The aim was a minimum direct gap of 2.088 eV for Ga3AlN4 (Cm), with a tolerance of 0.020 eV, reached by varying the biaxial strain in the (001) plane. All runs were done in VASP at the PBE level. Runs were available for -1, 0, +1 and +2 %, and only for these.

A first run was made at 0 %. It gave 2.228 eV. The value was above the target. With one run only the direction was unknown, so +2 % was tried next, giving 1.928 eV. The straight line through the last two points crossed the target at about +0.9 %. At +1 %, the nearest setting, the result was 2.094 eV. The search ended here, since the result was within the tolerance.